The aim is to find the pressure that brings the density of TaNb3O8 (C222) to 7.21 g/cm³ within 0.03 g/cm³, using PET-OMAD-S calculations performed in UPET. The available runs are restricted to the settings 0, 4, 8 and 16 GPa.

At 0 GPa, the first run yields 6.87 g/cm³.

As the current value is too low and pressure raises the density, the search moves to 8 GPa. The result there is 7.20 g/cm³.

This meets the target within the tolerance, and the search is concluded.